At which pressure does YAgSO (I-4m2) reach a lattice parameter c of 10.732 Å, within 0.010 Å? We settle this with PET-MAD-S 1.6 calculations done in UPET. The setup allows runs at 0, 2, 4 and 6 GPa only, and nothing in between.

At 2 GPa, the starting point, the result is 10.623 Å. Our current value was too low. Physics helps here: pressure usually shortens the lattice parameters. That fixes the side of the next setting, 0 GPa, and the run there gave 10.728 Å. We stop here. At 0 GPa the result is 10.728 Å, close enough to 10.732 Å, and two runs were needed.